Which of 11 crystals of 5 elements has a band gap of 8.032 eV, within 0.200 eV? We calculate the band gap for one candidate at a time with mBJ in VASP 6.6.1. The structures were relaxed beforehand with PBEsol. The candidates and their known mean atomic mass are as follows.

| candidate | structure | mean atomic mass (u) |
|---|---|---|
| Na2BH4ClO4 | P4/nmm | 13.36 |
| CaHf2ZnO4F4 | Cm | 50.20 |
| SrZrHfPbO6 | I-4 | 66.05 |
| BaSr2CaZr4O12 | Imm2 | 45.48 |
| MnCdCu4Si2Se8 | Pm | 69.34 |
| BaSr2TiMoO8 | R3m | 44.95 |
| K4AgAuSbAs | Cm | 82.24 |
| Sc2Zn2AlInO8 | Cm | 35.03 |
| ZrHfSn2Pb4O12 | Amm2 | 76.40 |
| MgZn2CdSn2O8 | C2/m | 45.21 |
| HfSiGeSnO8 | Imm2 | 43.83 |

Earlier results for crystals of 5 elements link the two properties: a higher mean atomic mass usually means a smaller band gap. We use this to choose.

We start with HfSiGeSnO8, which gives 3.750 eV. Since the value is too low, the next candidate has a lower mean atomic mass. That is Na2BH4ClO4, with 13.36 u. Its result is 8.158 eV. So this crystal is the one. The search took two runs.